Sought: the pressure at which GaInN2 (P6_3mc) has a lattice parameter a of 3.2407 Å, within 0.0030 Å. Calculations with PBEsol in Quantum ESPRESSO. Calculations can be run at 0, 2, 4, 6 and 8 GPa and at no other settings.

First run at 0 GPa gives 3.2914 Å. The value so far is too high. Since pressure usually shortens the lattice parameters, the next setting is 2 GPa, which gives 3.2779 Å.

A straight line through the last two results points to about 7.5 GPa. The nearest setting, 8 GPa, gives 3.2389 Å. That matches 3.2407 Å within tolerance, and the search stops here, after three runs.